The target is a volume per atom of 13.588 Å³ for TaCoIrRu (Pmmm). A deviation of up to 0.005 Å³ is acceptable. We change the strain along [100] under uniaxial stress and calculate with PBEsol in CP2K. Keep in mind that only a few settings are available. They are -1.6, -0.8, 0, +0.8 and +1.6 %.

Our starting point is +1.6 %. There the calculation gives 13.661 Å³. The current value is too high. Here the physics helps, since stretching a crystal usually gives it more volume. The next setting is therefore +0.8 %. It gives 13.630 Å³. Draw a straight line through the last two runs. It reaches the target at about -0.28 %. The nearest available setting is 0 %, which gives 13.602 Å³. The result got closer to the target. It still has not reached it. We go on to -1.6 % and get 13.550 Å³. The last two runs define a straight line. That line hits the target near -0.43 %. We run at -0.8 %, the nearest setting, and obtain 13.575 Å³. No setting hits the target this time. The neighbours -0.8 % and 0 % give results on either side of 13.588 Å³. Neither is within the tolerance. The nearer one is -0.8 %, at 13.575 Å³. If we join the two results with a straight line, it reaches the target at about -0.41 %.

For reference, the following table collects all the runs in the order we made them.

```
strain (%),volume per atom (Å³)
1.6,13.661
0.8,13.630
0,13.602
-1.6,13.550
-0.8,13.575
```